At which pressure does the volume per atom of AlGe2SbTe5 (P3m1) come to 27.9 Å³? The answer is found by calculations with rVV10 in Quantum ESPRESSO. A deviation of up to 0.2 Å³ is accepted. Runs are possible only at the following settings: 0, 1.5, 3 and 6 GPa.

The starting setting is 0 GPa. The calculated value there is 29.8 Å³. The current value is too high. It is known that pressure lowers the volume per atom. The search therefore moves to 1.5 GPa, which gives 28.8 Å³. Fitting a straight line to the last two runs gives an estimate of 2.9 GPa. The run is made at 3 GPa, the nearest available setting. The result is 28.0 Å³. The result is close enough to the target. The search finishes after three runs.

The table below lists all runs described above, in the order in which they were made.

```
pressure (GPa)  volume per atom (Å³)
0                               29.8
1.5                             28.8
3                               28.0
```